Problem: for BeHgS2 (R3m), which strain along [0001] under uniaxial stress brings the mean nearest-neighbour distance to 2.197 Å within 0.001 Å? Each trial is a PBEsol calculation in Quantum ESPRESSO 7.5. The search is restricted to 0, +1.2, +2.4 and +3.6 %, since no other settings can be run.

A first run at +3.6 % yields 2.213 Å.
So far the result is too high, and stretching a crystal usually moves its atoms apart. This points to +2.4 %, which gives 2.204 Å.
A straight line through the last two runs reaches the target at about +1.5 %. The nearest available setting is +1.2 %, which gives 2.197 Å.
Close enough to 2.197 Å, within the tolerance. Done.